## Selecting one of the crystals of space group R-3m by its minimum direct gap

Among 12 crystals of space group R-3m, we look for one with a minimum direct gap of 6.9 eV within 0.2 eV. The minimum direct gap is calculated for one candidate at a time with HSE06@PBE in GPAW. All crystal structures had previously been relaxed using PBEsol.

The mean atomic mass of each candidate is already known and is listed below.

```
candidate    mean atomic mass (u)
Mg2Pt3O8                       59
LiYTe2                         88
NaYS2                          44
CaSnN2                         47
CaCdF4                         38
BaZnC2O6                       32
NaYSe2                         67
Cs4GeSnBr12                    93
Cs4HfSnCl12                    70
LiAgSb2F12                     37
ZrSn3S8                        59
NaYO2                          36
```

Earlier results are available for crystals of space group R-3m. They show that the minimum direct gap mostly falls as the mean atomic mass rises, so a higher mean atomic mass points to a smaller minimum direct gap. This guides the selection.

The search starts with LiYTe2, which gives 3.0 eV. This result is too low, so the next candidate should have a lower mean atomic mass. It is CaCdF4, with a mean atomic mass of 38 u, and gives 6.8 eV. This value is within the tolerance. The search ends with this crystal, after two runs.